We want a volume per atom of 20.49 Å³ for SrTi2SnS6 (P4/mmm), within 0.07 Å³. The setting to change is the pressure. All runs are MACE-MPA-0 calculations in MACE 0.3.16. The available settings are 0, 2, 4 and 6 GPa. Runs at any other setting are not possible.

The first setting is 0 GPa. It gives 21.47 Å³. With the value too high, and knowing that pressure lowers the volume per atom, we choose 4 GPa. This run gives 20.46 Å³. The value matches 20.49 Å³ within the tolerance, and no further run is needed. Between the runs, the exact value 20.49 Å³ lies at about 3.88 GPa.